This entry records a search over biaxial strain in the (0001) plane for BaTiO3 (R3m). The target is a band gap of 2.333 eV, within 0.010 eV, and each run is a PBEsol calculation in GPAW. The available runs cover -1, 0, +1 and +2 % and nothing in between.

The run at +1 % comes out at 2.306 eV. That is too low, and one run does not tell me which way to go, so I try -1 % next. It gives 2.141 eV.

The value moved the wrong way, so the next run is at +2 %, on the opposite side: 2.379 eV. No available setting hits the target of 2.333 eV within the tolerance. It lies between the results of +1 % and +2 %, which are next to each other. Of these two, +1 % comes closest, giving 2.306 eV. By a straight line between them, the target would be reached at about +1.4 %.